**Exercise: setting the density of Al5InN6 (Cm) by changing the biaxial strain in the (100) plane**

At which biaxial strain in the (100) plane does the density of Al5InN6 (Cm) reach 4.092 g/cm³, within 0.010 g/cm³? We answer this with PBEsol calculations in VASP. You can only run the calculation at the following settings: -1.2, 0, +1.2 and +2.4 %.

We start at 0 % and get 4.118 g/cm³.

The current value is too high. We know that stretching a crystal usually lowers its density. That points to +1.2 % as the next setting, and it gives 4.059 g/cm³. No setting reaches the target. The neighbouring settings 0 % and +1.2 % give results on either side of 4.092 g/cm³, but neither is within the tolerance. The closest is 0 %, with 4.118 g/cm³. A straight line between the two results reaches 4.092 g/cm³ at about +0.5 %.